Determination of the biaxial strain in the (11-20) plane yielding a specified volume per atom for TiNbCo8W2 (P3m1)

The question is at which biaxial strain in the (11-20) plane the volume per atom of TiNbCo8W2 (P3m1) comes to 12.32 Å³, within 0.02 Å³. It was answered by calculations with PET-OMat-S using UPET. Only the values 0, +0.75, +1.5 and +2.25 % can be sampled in the calculations.

The first run, at +1.5 %, gave 12.45 Å³. Because stretching a crystal usually gives it more volume, a value that is too high indicates on which side the next setting should lie. Accordingly, 0 % was tried, with a result of 12.21 Å³. A straight line through the last two runs reaches the target at about +0.69 %. The nearest available setting, +0.75 %, gave 12.33 Å³. With this, the target was reached to within the tolerance after three runs in total.

In the following table, each run is listed in the order of its execution.

| strain (%) | volume per atom (Å³) |
|---|---|
| 1.5 | 12.45 |
| 0 | 12.21 |
| 0.75 | 12.33 |